Search among crystals that contain vanadium for a crystal with a given degree of spin polarisation near the Fermi level

Candidates from 8 crystals that contain vanadium are calculated one by one with PBE+rVV10L in VASP until one has a degree of spin polarisation near the Fermi level of 14.36 % within 3.00 %. Before the calculations, each structure was relaxed with PBEsol.

Known values of mean atomic mass for the candidates are given below.

```
candidate      mean atomic mass (u)
VPd3 (I4/mmm)                  92.6
VWO5 (Amm2)                    45.0
NbVO4 (Cmmm)                   34.6
V3Te4 (C2/m)                   94.7
TiVO4 (Cmmm)                   27.1
VO2 (rutile)                   27.6
V3S4 (C2/m)                    40.2
V3Se4 (C2/m)                   67.0
```

The choice uses the trend found earlier for crystals that contain vanadium: a higher mean atomic mass mostly comes with a lower degree of spin polarisation near the Fermi level.

The search begins with VO2, with a degree of spin polarisation near the Fermi level of 90.63 %.

A higher mean atomic mass should lower the result, so VPd3 (92.6 u) is calculated next, giving 26.71 %.

This is too high, so a crystal with a higher mean atomic mass follows: V3Te4 (94.7 u), which gives 13.36 %.

It is thus the crystal sought, identified after three runs.